What we want is the biaxial strain in the (11-20) plane at which ZnCdTeSe (P3m1) has a minimum direct gap of 0.394 eV, give or take 0.010 eV. To find it, we run PBE calculations in VASP. The runs available to us cover 0, +0.75, +1.5 and +2.25 %, and nothing in between.

First we try 0 %, which gives 0.623 eV. Look at where we started: an end of the range, and the value was already too high. Only one direction is left, so we go to +1.5 %, which gives 0.473 eV. From a linear estimate based on the last two runs, the target should be near +2.29 %, so the next run is at +2.25 %, the nearest available, giving 0.393 eV. That is within the tolerance, so we stop.